For LuF3 (ReO3 type), the band gap depends on strain along [001] under uniaxial stress. The aim is a value of 6.026 eV, within 0.006 eV. The calculations are done with PBEsol in GPAW. The settings at which a calculation may be performed are restricted to -1.2, 0, +1.2 and +2.4 %.

Start at 0 %. The result is 6.087 eV. The value is above the target. The direction is not yet known. A second run at +2.4 % gives 6.142 eV. The last step went the wrong way. So the next run is on the other side, at −1.2 %. It gives 6.027 eV. This is within the tolerance. The search ends here.